The pressure at which the density of SrTi2PbO6 (P4mm) attains 6.767 g/cm³, within 0.020 g/cm³, was located by means of SevenNet-l3i5 calculations in SevenNet. Runs are available at 0, 2.5, 5 and 7.5 GPa and at no other settings.

At 5 GPa, the initial run gave a value of 6.640 g/cm³. It is known that pressure raises the density. With the current value too low, the search moved to 7.5 GPa, where the result was 6.754 g/cm³. With this value inside the tolerance, the search was concluded.